This entry looks for the biaxial strain in the (001) plane at which Ga2O3 (C2/m) has a band gap of 4.569 eV, within 0.050 eV. The runs use GLLB-SC in GPAW 26.7.0. PBEsol was used for the preceding structure relaxation. The choice of setting is limited to 0, +1.5, +3 and +4.5 %.

Starting at +1.5 % gives a value of 4.269 eV. This is too low. One run does not show which way to go, so a second run is made at +4.5 %. It gives 3.584 eV. By a straight line through the last two results, the target lies at about +0.2 %. 0 % is the nearest setting that can be used. It gives 4.550 eV. This is within the tolerance of the target. The search ends.